At which pressure does the Fermi velocity of Ba2N (R-3m) reach 3.09 ×10⁵ m/s, within 0.01 ×10⁵ m/s? We answer this with r2SCAN calculations in the unnamed code. Only the settings 0, 0.5, 1 and 2 GPa are available for runs.

A first run at 2 GPa returns 2.96 ×10⁵ m/s. The first result, taken at an end of the range, was too low. This leaves only one direction open. Running with 0.5 GPa gives 3.09 ×10⁵ m/s. This falls within the tolerance. The search is complete after two runs.